# Strain along [0001] under uniaxial stress as a route to a target density in MgZnO2 (R-3m)

At what strain along [0001] under uniaxial stress does the density of MgZnO2 (R-3m) reach 5.378 g/cm³ within 0.004 g/cm³? Runs with PBEsol in VASP 6.6.1 settle this. Calculations are available only at -3, -2, -1 and 0 %, so the answer must be chosen from these settings.

A first calculation at 0 % yields 5.295 g/cm³.

Because stretching a crystal usually lowers its density, a value that is too low calls for a move to -2 %. That setting gives 5.349 g/cm³.

The last two points, joined by a straight line, meet the target at roughly -3.1 %. The closest available setting is -3 %, with a result of 5.376 g/cm³.

This meets the target of 5.378 g/cm³ within the tolerance, and no further runs are needed.